At what pressure does the minimum direct gap of Al8Sb4AsP3 (R3m) reach 1.52 eV, within 0.01 eV? We answer this with PBE0@PBE calculations in GPAW. Prior to these calculations, the structures were relaxed with PBEsol. Runs are limited to 0, 1.5, 3 and 4.5 GPa, and no intermediate settings are available.

The first run, at 0 GPa, gives 1.72 eV. At the extreme setting used first, the value was too high. Settings on one side are therefore the only ones left, and 3 GPa was tried next. It gave 1.59 eV. From the last two runs, a linear estimate puts the target at roughly 4.6 GPa. The run at 4.5 GPa, the nearest available setting, gives 1.52 eV. With this, the target of 1.52 eV is met within the tolerance, and the search stops here.